The question is at which biaxial strain in the (001) plane the band gap of Ta2SbAsO8 (P1) reaches 3.83 eV, to within 0.01 eV. Calculations with GPAW 26.7.0 at the HSE06@PBE level are used to answer it. Structural relaxation had been carried out in advance with r2SCAN. Calculations are, however, available only at -1.5, -0.75, 0, +0.75 and +1.5 %, so the answer must be drawn from these settings alone.

We begin at 0 %, which gives 3.85 eV. The value exceeds the target. Since one run alone does not reveal the direction of change, a further calculation is performed at +1.5 %, yielding 3.90 eV. Taking the last two results to lie on a straight line gives an estimate of about -0.60 %, and the run is made at the nearest available setting, -0.75 %. It gives 3.83 eV. This agrees with the target of 3.83 eV to within the tolerance, and the search ends after three runs.